# Search over strain along [0001] under uniaxial stress for a target transverse strain of CdHgTeSe (R3m)

For CdHgTeSe (R3m), the question was at which strain along [0001] under uniaxial stress its transverse strain would equal 0.30 %, within 0.03 %. It was answered with PBEsol calculations run in VASP. The calculations could be set up only at the following settings: -1, -0.5, +0.5 and +1 %.

The search began at -0.5 %, which gave 0.16 %. At this point the result was too low. It is known that a crystal that is stretched in one direction usually shrinks across it, so the search moved to -1 %. This gave 0.31 %.

Since this lay within the tolerance, the search was complete. Exactly 0.30 % would have been reached at about -0.967 %, interpolating between the runs.